### Adjusting biaxial strain in its plane to reach a chosen band gap in PtSe2 (single layer)

Aim of this series: the biaxial strain in its plane giving PtSe2 (single layer) a band gap of 1.157 eV within 0.040 eV, found from runs with revPBE in SIESTA 5.4.2. Runs were possible only at 0, +1.2, +2.4 and +4.8 %.

First run at 0 %: 1.345 eV.

The first run had used a setting at one end of the range, and its result was too high. Only settings on one side were left, so +1.2 % came next. It gave 1.334 eV.

The change went toward the target but did not reach it. A run further on, at +2.4 %, gave 1.242 eV.

Still short of the target after a step in the right direction, so the setting was moved on to +4.8 %. Result: 1.052 eV.

Neither +2.4 % nor +4.8 % gave a result within the tolerance, although the target of 1.157 eV fell between them and no setting lay between the two. The nearest result was 1.242 eV, from +2.4 %. Interpolating linearly between them gave an estimate of about +3.5 %.